Picking one of the crystals of space group P4/mcc by its lattice parameter a

We look for a lattice parameter a of 6.38 Å, within 0.04 Å, among 15 crystals of space group P4/mcc. Each candidate is calculated in turn with PBEsol in GPAW.

For every candidate the mean atomic mass is known in advance. It is given in the table below.

| candidate | mean atomic mass (u) |
|---|---|
| Sr2HfSnO6 | 56.84 |
| SbTe4 | 126.43 |
| Sr2ZrHfO6 | 54.09 |
| Ta4CoP | 135.62 |
| Nb4CoP | 76.92 |
| Hf4NiP | 133.94 |
| Sr2HfTiO6 | 49.76 |
| Sr2ZrTiO6 | 41.03 |
| Hf4CoP | 133.98 |
| Ta4BC | 124.44 |
| NbTe4 | 120.66 |
| TaSe4 | 99.37 |
| TaTe4 | 138.27 |
| TaI4 | 137.71 |
| CoW4P | 137.54 |

Among crystals of space group P4/mcc, a higher mean atomic mass has mostly gone with a larger lattice parameter a in earlier results. The search uses this to pick candidates. For TaTe4, the first candidate, the result is 6.49 Å. The result is too high. We move to a crystal with a lower mean atomic mass, Hf4NiP (133.94 u), which gives 6.34 Å. So this crystal meets the target 6.38 Å, and no further candidates need to be checked.